A search among crystals of space group P1 that contain nitrogen for a given density

Among 14 crystals of space group P1 that contain nitrogen, one with a density of 6.2 g/cm³, within 0.1 g/cm³, is sought. Candidates are calculated one at a time with PBEsol in VASP 6.6.1.

Each candidate's mean atomic mass, known beforehand, is given below.

```
candidate     mean atomic mass (u)
Li4GeSn3N4O4                    36
YSc2InN4                        44
Ti3GeN4O2                       30
HfSi2Ge2SnN8                    44
Y2Al3GaN6                       34
Li2SeC2SN2                      22
Mg4SiGe3N8                      28
Al4GaInN6                       31
Zn6AlGa2BN8                     38
Al3Ga5N8                        34
Zn4SiGe3N8                      39
Al3Ga2InN6                      35
Ti2SiGeN4O2                     28
B3PC6N2                         14
```

For crystals of space group P1 that contain nitrogen, earlier results show that a higher mean atomic mass mostly goes with a higher density, and this guides the choice.

1. Starting with Li4GeSn3N4O4, the result is 4.8 g/cm³.
2. Since the result is too low, HfSi2Ge2SnN8 is taken next, with its higher mean atomic mass of 44 u. It gives 6.2 g/cm³.

With this value inside the tolerance, the search is complete after two runs.